**Matching a target defect formation energy among silicon vacancies in crystals that contain tin**

This search looked for a crystal among 12 silicon vacancies in crystals that contain tin whose defect formation energy came to 2.0 eV within 0.5 eV, calculating each candidate in turn with SevenNet-l3i5 in SevenNet. The following table gives the maximum shift of a host atom of the candidates, as found in earlier calculations.

| candidate | crystal structure | defect | max. shift of a host atom (Å) |
|---|---|---|---|
| Si7Ge2Sn | R3m | Si vacancy (site 7 of 7), cell of 29 atoms | 0.58 |
| Si4SnC5 | Cm | Si vacancy (site 1 of 4), cell of 29 atoms | 0.31 |
| SnGeSiC | Pm | Si vacancy (next to 4 Ge), cell of 23 atoms | 1.62 |
| Si3SnO8 | Cmmm | Si vacancy (site 2 of 2), cell of 23 atoms | 0.15 |
| Si4GeSn3 | P3m1 | Si vacancy (site 3 of 4), cell of 31 atoms | 2.01 |
| Si4Sn3 | R3m | Si vacancy (site 8 of 8), cell of 41 atoms | 2.09 |
| Si7Sn5 | P3m1 | Si vacancy (site 2 of 7), cell of 35 atoms | 0.37 |
| Si4Ge5Sn | R3m | Si vacancy (site 3 of 4), cell of 29 atoms | 0.36 |
| SnSiO4 | Cmmm | Si vacancy, +2% biaxial strain in the (001) plane, cell of 23 atoms | 0.42 |
| Si6GeSn2C7 | P3m1 | Si vacancy (site 1 of 6), cell of 47 atoms | 0.39 |
| Si3GeSn2N8 | Pm | Si vacancy (site 2 of 3), cell of 27 atoms | 0.19 |
| Si4Ge2SnC3 | Cm | Si vacancy (site 2 of 4), cell of 29 atoms | 2.78 |

For silicon vacancies in crystals that contain tin, earlier results showed that the defect formation energy was mostly lower where the maximum shift of a host atom was larger. The search made use of this.

The first candidate, the Si vacancy in Si4GeSn3, gave a defect formation energy of 1.2 eV. The value lay below the target. The Si vacancy in SnGeSiC, with a smaller maximum shift of a host atom of 1.62 Å, was calculated next and gave 0.4 eV. Contrary to the rule of thumb, the Si vacancy in SnGeSiC gave a result further from the target. The maximum shift of a host atom evidently did not decide everything, and the search continued. Since the value was below the target, the search moved to a smaller maximum shift of a host atom with the Si vacancy in Si7Ge2Sn, at 0.58 Å, which gave 1.9 eV. With this result, the crystal that had been sought was found after three runs.